The search concerns which of 9 films that contain copper has an ionisation energy of 5.3 eV to within 0.1 eV. Candidates are evaluated one by one using r2SCAN in VASP 6.6.1. All calculations were carried out on structures previously relaxed with PBE.

For each candidate, the band gap obtained in earlier calculations is summarised in the table below.

```
candidate     crystal structure    film  band gap (eV)
SrCuP(11-20)           P6_3/mmc   6.2 Å           0.63
CuSbSe2(010)               Pnma   4.0 Å           0.73
CuAsS(010)                 Pnma   5.7 Å           1.10
GaCuSeS(010)                 Cc  11.7 Å           1.28
AlCuS2(110)               I-42d   9.4 Å           1.72
Li2CuO2(010)               Immm   7.4 Å           0.73
CuInS2(110)               I-42d   5.9 Å           1.15
CuBiSeO(100)             P4/nmm   7.9 Å           0.69
RbCuTe(100)              P4/nmm  11.8 Å           0.97
```

In previous results for films that contain copper, the band gap and the ionisation energy tend to rise together, so a larger band gap is taken to indicate a higher ionisation energy when candidates are selected. For Li2CuO2(010), chosen as the starting candidate, the ionisation energy is found to be 3.8 eV. The value falls short of the target, so a candidate with a larger band gap is chosen. For GaCuSeS(010) (1.28 eV), 5.4 eV is obtained. This result is within the tolerance, so this crystal was identified as the one sought.